To find which of 12 crystals of space group R3m reaches a maximum zone-centre phonon frequency without LO shift of 210 cm⁻¹, to within 20 cm⁻¹, the candidates go through r2SCAN calculations in VASP one at a time.

Earlier calculations give the volume per atom of each candidate, as listed below.

| candidate | volume per atom (Å³) |
|---|---|
| Cd2TeS | 30.2 |
| AlTlAsP | 25.1 |
| TlSiP | 24.6 |
| AlBPN | 11.5 |
| InCdAsTe | 31.7 |
| InBAs2 | 20.8 |
| GePbTeS | 27.8 |
| AlGaBi2 | 32.1 |
| CdPbTeS | 27.2 |
| AlInAsP | 24.3 |
| Al2SbP | 24.8 |
| AlGaAsP | 21.6 |

A pattern from earlier results for crystals of space group R3m helps here: those whose volume per atom is larger mostly have a maximum zone-centre phonon frequency without LO shift that is lower.

1. We begin with AlGaAsP. Its maximum zone-centre phonon frequency without LO shift comes out as 428 cm⁻¹.
2. The value is above the target, so the next choice is GePbTeS, with a larger volume per atom of 27.8 Å³, and it gives 201 cm⁻¹.

That is close enough to the target to end the search, after two runs, with this crystal.